# Finding the pressure that gives AlNi (CsCl type) a target lattice parameter a

For AlNi (CsCl type), we look for the pressure that gives a lattice parameter a of 2.8542 Å within 0.0010 Å, using r2SCAN calculations in the unnamed plane-wave code. We restrict the calculations to the settings 0, 1.5, 3 and 4.5 GPa, since the setup admits no others.

The first run, at 0 GPa, gives 2.8628 Å. So far the value is too high. We know that pressure usually shortens the lattice parameters. The next run therefore uses 1.5 GPa and returns 2.8548 Å. The result meets the target of 2.8542 Å within the tolerance, so the search stops here.